Which of 13 films that contain aluminium reaches an electron affinity of 3.664 eV, within 0.050 eV? We answer this with LAK in VASP 6.6.1, calculating one candidate at a time. We take the crystal structures from relaxations carried out with PBE. Earlier calculations supply these values of the band gap for the candidates:

| candidate | crystal structure | film | band gap (eV) |
|---|---|---|---|
| Al4SbAsP2(010) | Cm | 10.1 Å | 1.22 |
| Al5B5Sb2As8(11-20) | – | 9 Å, Sb at the surface | 0.77 |
| AlInAs2(11-20) | R3m | 8.4 Å | 1.71 |
| AlGaO3(100) | C2/m | 11.8 Å | 3.81 |
| AlSb(110) | zinc blende | 17.6 Å | 1.09 |
| AlP(10-10) | wurtzite | 13.5 Å | 2.40 |
| AlPO4(001) | P2_1 | 13.5 Å | 4.97 |
| AlInAsP(11-20) | R3m | 8.2 Å | 1.84 |
| AlInP2(11-20) | R3m | 6.1 Å | 1.04 |
| Al2AsP(11-20) | P3m1 | 5.9 Å | 1.53 |
| AlBAs2(11-20) | – | 9 Å, As at the surface | 0.85 |
| AlB3N4(11-20) | P3m1 | 6.8 Å | 2.63 |
| Sc3Al2N5(001) | – | 11 Å, Al at the surface | 0.86 |

In earlier results, films that contain aluminium whose band gap is larger mostly show an electron affinity that is smaller. The choice of candidates relies on this.

First, we calculate AlBAs2(11-20) and obtain 4.354 eV. Too high, so we choose AlP(10-10), whose band gap is larger at 2.40 eV. Its result is 3.685 eV. That matches the target of 3.664 eV within the tolerance, and the search ends after two runs.